Finding the biaxial strain in the (111) plane at which Co3O4 (Fd-3m) has a desired density

Calculations with PBEsol in VASP were used to locate the biaxial strain in the (111) plane at which the density of Co3O4 (Fd-3m) came to 6.26 g/cm³, within 0.01 g/cm³. Only the settings 0, +0.8, +1.6 and +2.4 % were available for the calculations.

A first calculation was performed at 0 % and yielded 6.31 g/cm³.

It is known that stretching a crystal usually lowers its density. As the current value was too high, +1.6 % was tried next and yielded 6.22 g/cm³.

Drawing a straight line through the last two points gave an estimate of about +0.89 %. The nearest available setting was +0.8 %, which gave 6.26 g/cm³.

With this value within the tolerance, the search ended.